For TaSiGe (I4mm), the share of Ta replaced by Mo that brings the lattice parameter a to 3.3439 Å within 0.0030 Å was sought through calculations with PBE in the unnamed plane-wave code. The settings available for the runs are limited to 0, 25, 50, 75 and 100 %.

A first run was made at 25 % and gave 3.3300 Å. As the value was too low and the direction of change was not yet known, a second run was made at 50 %. It gave 3.3097 Å. A straight line through the last two runs reaches the target at about 8 %. The nearest available setting, 0 %, gave 3.3454 Å. This result is within the tolerance, so the search was concluded.